Using VASP 6.6.1 with PBE, a series of runs for GaInN2 (Cm) was made to locate the strain along [100] under uniaxial stress that gives a mean nearest-neighbour distance of 2.0187 Å to within 0.0006 Å. Only the settings -1.5, 0, +1.5 and +3 % were accessible in the calculations.

A value of 2.0238 Å is obtained in the first run, at 0 %. It is known that stretching a crystal usually moves its atoms apart. With the current value too high, -1.5 % is chosen next and yields 2.0185 Å. This lies within the tolerance, so the search ends here.